The density of crystals that contain calcium and the search for a target value

The question was which of 10 crystals that contain calcium would reach a density of 5.05 g/cm³, to within 0.20 g/cm³. To answer it, the density was calculated for one candidate after another with PBEsol, using the unnamed plane-wave code. The following table lists the candidates with their mean atomic mass, which did not need to be calculated.

```
candidate                   mean atomic mass (u)
CaNiCl3 (cubic perovskite)                 41.02
Ca2MgGe2Pb (I-4)                           76.15
CaMnBiBr (Pmm2)                            95.97
CaTiO3 (R3c)                               27.19
CaRuO3 (I4/mcm)                            37.83
CaBiCN (R3m)                               68.77
CaLa2Se4 (I-42d)                           90.54
Ca3In3CdPb (R-3m)                          98.04
CaH2 (fluorite)                            14.03
Ca2BrCl3 (P-6m2)                           44.40
```

Earlier results showed a trend for crystals that contain calcium: those with a higher mean atomic mass mostly had a higher density. This guided which candidate was tried.

I started with CaTiO3, which gave 4.03 g/cm³.

Because the result was too low, the search turned to a higher mean atomic mass. Ca2BrCl3, with a mean atomic mass of 44.40 u, gave 2.16 g/cm³.

With Ca2BrCl3, the value moved away from the target instead of toward it. This showed that the mean atomic mass alone did not decide the result, and the search was continued. Since the result was below the target, I moved to a higher mean atomic mass and took Ca3In3CdPb (98.04 u). This gave 5.92 g/cm³.

From a straight line through the last two results, the target corresponded to a mean atomic mass of about 85.63 u. Among the candidates left, CaLa2Se4 was nearest at 90.54 u. Its result was 5.95 g/cm³.

Against the rule of thumb, CaLa2Se4 took the result further from the target. The mean atomic mass was clearly not the only thing that counted, and the search went on. Since the result was above the target, I moved to a lower mean atomic mass and took CaBiCN (68.77 u). This gave 4.95 g/cm³.

The result was within the tolerance, so this crystal was the one looked for.